For Hf3Si3N8 (R3), the biaxial strain in the (0001) plane is to be found at which the mean nearest-neighbour distance comes to 1.803 Å ± 0.001 Å. Each setting is calculated with MS2 in VASP. We can perform runs at 0, +1.5, +3 and +4.5 %, but at no other settings.

At 0 %, the starting point, the calculation gives 1.796 Å. Because stretching a crystal usually moves its atoms apart, a result that is too low tells us which side to search next. The protocol takes +3 % and obtains 1.803 Å. With this the target of 1.803 Å is met within the tolerance, and the search is complete.